A search of crystals of space group P6/mmm for a given volume per atom

Which of 10 crystals of space group P6/mmm reaches a volume per atom of 17.50 Å³, within 0.50 Å³? Candidates are calculated one after another with LDA in the unnamed code.

The candidates, with their known mean atomic mass:

| candidate | mean atomic mass (u) |
|---|---|
| MgB2 | 15 |
| Nb | 93 |
| YbB2 | 65 |
| NaHg2 | 141 |
| Ag2Br | 99 |
| RhPb | 155 |
| CrB2 | 25 |
| Ta | 181 |
| In | 115 |
| TiMoB4 | 31 |

Among crystals of space group P6/mmm, a higher mean atomic mass has mostly gone with a larger volume per atom in earlier results. The search uses this to choose candidates. Candidate one, RhPb, yields 20.07 Å³. The value is too high. NaHg2, whose mean atomic mass is lower at 141 u, gives 21.93 Å³. The rule of thumb fails for NaHg2: its result is further from the target. Factors besides mean atomic mass play a part. To bring the value down, Ag2Br (mean atomic mass 99 u, so lower) is tried: 19.74 Å³. Linear estimate: mean atomic mass near 56 u. The nearest remaining candidate, YbB2 at 65 u, gives 10.87 Å³. From a straight line through the last two points, the target lies at a mean atomic mass of roughly 90 u. Nb, with 93 u, comes closest and gives 17.46 Å³. That meets the target within the tolerance. This crystal is the one sought, and the search ends here.